Which thickness of a film with (110) faces gives AlNi (CsCl type) a density of states near the Fermi level of 0.442 states/eV per atom, within 0.003 states/eV per atom? Calculations with WC, carried out in FLEUR, settle this. The crystal structures were relaxed beforehand with PBEsol. No settings other than 4, 10.1, 16.2 and 22.3 Å can be run.

The search begins at 16.2 Å, which yields 0.450 states/eV per atom. The value so far exceeds the target. To find the direction, a second run is made at 10.1 Å, which gives 0.486 states/eV per atom. The value moved away from the target. A run on the opposite side, at 22.3 Å, gives 0.442 states/eV per atom. This meets the target of 0.442 states/eV per atom within the tolerance. Three runs were needed in total.

For reference, the runs are listed below. The order follows the sequence of the calculations.

```
thickness (Å)  DOS within 0.2 eV of the Fermi level (states/eV per atom)
16.2                                                               0.450
10.1                                                               0.486
22.3                                                               0.442
```